A screen of elemental crystals for a chosen c-axis phonon-limited resistivity at 300 K

The task: find, among 15 elemental crystals, one with a c-axis phonon-limited resistivity at 300 K of 15 μΩ cm, to within 2 μΩ cm. Each candidate is calculated separately with PBEsol in the unnamed plane-wave code.

Here is the Fermi velocity for each candidate, taken from earlier calculations.

| candidate | structure | mean Fermi velocity (×10⁵ m/s) |
|---|---|---|
| Pt | I4/mmm | 6.730 |
| Au | P6_3/mmc | 12.876 |
| Pd | P6_3/mmc | 2.389 |
| Ir | hcp | 5.436 |
| Pt | R-3m | 3.490 |
| Au | R-3m | 12.674 |
| Rh | hcp | 4.163 |
| Au | hcp | 12.888 |
| Cu | P6_3/mmc | 10.155 |
| Lu | R-3m | 2.774 |
| In | hcp | 13.345 |
| Y | R-3m | 2.707 |
| Y | P6_3/mmc | 2.577 |
| Cu | R-3m | 10.069 |
| Pd | R-3m | 2.364 |

For elemental crystals, a higher Fermi velocity mostly means a lower c-axis phonon-limited resistivity at 300 K. We use this to choose the next candidate.

The first candidate is Pt (I4/mmm). Its c-axis phonon-limited resistivity at 300 K comes out at 4 μΩ cm. Since the result is too low, we choose a crystal with a lower Fermi velocity. This is Pt (R-3m), at 3.490 ×10⁵ m/s. Its result is 21 μΩ cm. A straight line through the last two results puts the target at a Fermi velocity of about 4.634 ×10⁵ m/s. Of the remaining candidates, Rh comes nearest (4.163 ×10⁵ m/s). It gives 6 μΩ cm. Result: no match. By the search rule and the data so far, the Fermi velocity should lie between 3.490 ×10⁵ m/s and 4.163 ×10⁵ m/s. The remaining candidates all fall outside this range. Closest result: Pt (R-3m), with 21 μΩ cm.